**Search among crystals of space group Pm-3m for a chosen volume per atom**

The aim is to find, among 9 crystals of space group Pm-3m, a crystal whose volume per atom is 15.84 Å³ to within 2.00 Å³. The volume per atom was computed with PBE in VASP 6.6.1, one candidate at a time.

The mean atomic mass of every candidate is known in advance and is listed below.

| candidate | mean atomic mass (u) |
|---|---|
| Ba3MgCd | 110 |
| Y4Pb3 | 140 |
| Os | 190 |
| NaBe4 | 12 |
| Al3P5 | 29 |
| Na3RuOs | 72 |
| Ge4BC3 | 42 |
| Cs2Be3 | 59 |
| TaAl3N4 | 40 |

Among crystals of space group Pm-3m, a higher mean atomic mass mostly goes with a larger volume per atom, according to earlier results. This guides which candidate to try next.

The first candidate is Y4Pb3, whose volume per atom comes out as 34.23 Å³. Since the result is too high, we moved to a lower mean atomic mass and calculated Cs2Be3 (59 u), obtaining 53.90 Å³. For Cs2Be3, the value moved away from the target instead of toward it. Clearly the mean atomic mass is not the only factor, but the search goes on. Since the result is too high, we moved to a lower mean atomic mass and calculated NaBe4 (12 u), obtaining 12.54 Å³. A straight line through the last two results puts the target at a mean atomic mass of about 16 u. Of the candidates left, Al3P5 comes nearest (29 u), and it gives 16.05 Å³. This crystal is the one we were looking for, and the search ends here.